This search looks among 14 crystals of three elements for a mean nearest-neighbour distance of 2.8088 Å, within 0.0300 Å, calculating one candidate at a time with r2SCAN in the unnamed code. Below, the known mean atomic mass is given for each candidate.

\begin{tabular}{lrr}
\hline
candidate & structure & mean atomic mass (u) \\
\hline
AuPdSn8 & C222 & 125.31 \\
ScZn2Au & Heusler & 93.17 \\
Ru2WMo & P4/mmm & 120.48 \\
AlAgTe2 & P3m1 & 97.51 \\
Cd5HgO6 & C2/m & 71.55 \\
TiBiO3 & R-3c & 60.97 \\
Sb2Te2S & P2\_1/m & 106.16 \\
FeRuS4 & P2/m & 47.53 \\
K4PI & R-3m & 52.38 \\
InTlS2 & I4/mcm & 95.83 \\
V2FeMo & Heusler & 63.42 \\
NaV2O5 & Pmmn & 25.61 \\
ZrNb3C4 & R-3m & 52.25 \\
Zr2CN & Pmmn & 52.12 \\
\hline
\end{tabular}

Guiding the choice here is a trend from earlier results for crystals of three elements, in which a higher mean atomic mass mostly comes with a larger mean nearest-neighbour distance.

The first candidate is Zr2CN, with a mean nearest-neighbour distance of 2.3044 Å.

Too low. Next comes ScZn2Au, whose mean atomic mass is higher at 93.17 u, and it gives 2.7529 Å.

A straight line through the last two results puts the target at a mean atomic mass of about 98.29 u. Of those left, AlAgTe2 comes nearest (97.51 u), and it gives 2.7618 Å.

Since the result is too low, Sb2Te2S is chosen for its higher mean atomic mass (106.16 u). It gives 2.7380 Å.

Contrary to the rule of thumb, the value for Sb2Te2S is further from the target, so more than mean atomic mass matters. The search proceeds. Ru2WMo follows, as its mean atomic mass of 120.48 u is higher and the last result was too low. The result is 2.7341 Å.

The result for Ru2WMo moved away from the target, against the rule of thumb, so mean atomic mass is not all that counts. The search goes on. AuPdSn8 follows, as its mean atomic mass of 125.31 u is higher and the last result was too low. The result is 2.8136 Å.

This is within the tolerance of the target, so this crystal is the one sought.